Sought is the share of Ga replaced by In at which GaN (wurtzite) has a lattice parameter a of 3.2388 Å (within 0.0200 Å). Calculations with r2SCAN in the unnamed code are used for this. Runs may be carried out at 0, 12.5, 50, 75 and 100 %, and at no other settings.

A first run at 0 % gives 3.1831 Å. Too low a value was returned by the first run, made at an extreme setting. This left settings on a single side, of which 50 % was taken next. It gave 3.3576 Å. The last two runs are joined by a straight line, which meets the target at about 16 %. The nearest setting, 12.5 %, gives 3.2297 Å. This result is accepted, as it falls within the tolerance of the target. The search required three runs.